**Exercise: finding a target basal-plane phonon-limited resistivity at 300 K among crystals that contain platinum**

Using the unnamed code with PBEsol, we calculate the basal-plane phonon-limited resistivity at 300 K of 12 crystals that contain platinum, one at a time, looking for a value of 28.92 μΩ cm within 1.00 μΩ cm. For each candidate the Drude plasma energy is known from earlier work, and the values are shown below.

```
candidate,Drude plasma energy (eV)
Pt3W (I4/mmm),5.1
Cu2PtRh (P4mm),5.5
InAuPtSn (P3m1),7.0
Pt3Ir (P4/mmm),7.3
PtRu (WC type),6.8
CuPt3 (P4/mmm),7.1
Pt2Rh (I4/mmm),8.3
CuPt (WC type),6.9
SrPtAs (P6_3/mmc),4.7
AuPt (R-3m),6.9
AlCu2Pt (P-3m1),6.5
AgPt2 (I4/mmm),6.0
```

To guide the choice, we rely on earlier results for crystals that contain platinum: where the Drude plasma energy is higher, the basal-plane phonon-limited resistivity at 300 K is mostly lower. The first candidate is CuPt, whose basal-plane phonon-limited resistivity at 300 K comes out at 3.52 μΩ cm. The value lies below the target, and the next choice is therefore SrPtAs, with a lower Drude plasma energy of 4.7 eV. Its result is 36.22 μΩ cm. A straight line through the last two results puts the target at a Drude plasma energy of about 5.2 eV. Of the remaining candidates, Pt3W comes nearest (5.1 eV), and it gives 14.69 μΩ cm. Over three runs, no crystal matched. Taking the results and the search rule together, the Drude plasma energy of the crystal sought ought to lie between 4.7 eV and 5.1 eV. No candidate left untried has a value in that range, so the search ends here. The best result was 36.22 μΩ cm, for SrPtAs.